### Locating the biaxial strain in the (001) plane at which ZrHfO4 (Pc) attains a given minimum direct gap

We sought the biaxial strain in the (001) plane at which the minimum direct gap of ZrHfO4 (Pc) reaches 3.79 eV to within 0.02 eV, using PBE calculations in VASP. Runs are available at -3, -1.5, 0, +1.5 and +3 % and at no other settings.

We began at −1.5 %, which yielded 3.96 eV. The value is too high, and one point alone does not indicate the direction of the trend. A second run at +1.5 % gave 3.78 eV. The result is within the tolerance, and no further runs were needed. In total the search took two runs.